The aim was to identify, among 13 crystals that contain hydrogen, a crystal whose band gap equals 1.822 eV to within 0.200 eV. Calculations at the PBE level were run with GPAW for one candidate at a time. The geometries used were obtained from a preceding relaxation with r2SCAN.

For all candidates, the mean atomic mass was known beforehand. The values are given below.

\begin{tabular}{lr}
\hline
candidate & mean atomic mass (u) \\
\hline
MgH4Cl2O2 (C2/m) & 14.6 \\
LaYH6O6 (P-6) & 23.6 \\
NaH (rock salt) & 12.0 \\
HgSnH2O4 (Pmc2\_1) & 48.2 \\
CoH4Cl2O2 (C2/m) & 18.4 \\
NaSb3H2O9 (P-1) & 35.6 \\
NaAs3H2O9 (P-1) & 26.3 \\
Cd4H5F3 (P-43m) & 42.6 \\
YHO2 (P2\_1/m) & 30.5 \\
CdH2 (fluorite) & 38.1 \\
HgSiH2O4 (Pmc2\_1) & 36.8 \\
CuH4Cl2O2 (C2/m) & 18.9 \\
Cd2H3F (Pn-3m) & 41.1 \\
\hline
\end{tabular}

In earlier results for crystals that contain hydrogen, candidates with a higher mean atomic mass mostly showed a smaller band gap. The search is directed accordingly.

For CdH2, calculated first, the result was 0.000 eV. The value falls short of the target. Accordingly, YHO2, whose mean atomic mass is lower at 30.5 u, was calculated next and yielded 4.251 eV. Drawing a straight line through the previous two results pointed to a mean atomic mass of about 34.8 u. Among those left, NaSb3H2O9 (35.6 u) was closest. Its result was 1.944 eV. The target of 1.822 eV is thus met within the tolerance, and the search is concluded after three runs.